**Matching a target minimum direct gap within a set of crystals of space group I-42d**

Suppose we need a crystal with a minimum direct gap of 1.799 eV, within 0.100 eV, and we have 11 crystals of space group I-42d to choose from. The minimum direct gap is calculated with PBE0@PBE in GPAW, one candidate at a time. For these calculations we started from crystal structures that had been relaxed with PBEsol.

To guide the search, we use the mean atomic mass, which is already known for every candidate and is listed in the following table.

| candidate | mean atomic mass (u) |
|---|---|
| MgGeAs2 | 62 |
| GaAgTe2 | 108 |
| SiO2 | 20 |
| MgSiSb2 | 74 |
| LiGaTe2 | 83 |
| MgSiN2 | 20 |
| AgGaS2 | 60 |
| MgSiAs2 | 51 |
| LiInTe2 | 94 |
| ZnSnP2 | 62 |
| MgSiP2 | 29 |

Earlier work on crystals of space group I-42d shows a trend that helps here, since a higher mean atomic mass tends to come with a smaller minimum direct gap. Following this trend, we can pick the next candidate more sensibly.

We begin with MgSiSb2, whose minimum direct gap comes out as 2.053 eV.

Since the result is too high, the next candidate should have a higher mean atomic mass. LiGaTe2, at 83 u, gives 3.215 eV.

The rule of thumb did not work for LiGaTe2, whose result lies further from the target. The mean atomic mass is evidently not the whole story, and we keep searching. Since the result is too high, the next candidate should have a higher mean atomic mass. GaAgTe2, at 108 u, gives 1.765 eV.

With this result we have found the crystal we were after, and no further calculations are needed. In total, the search for 1.799 eV took three runs.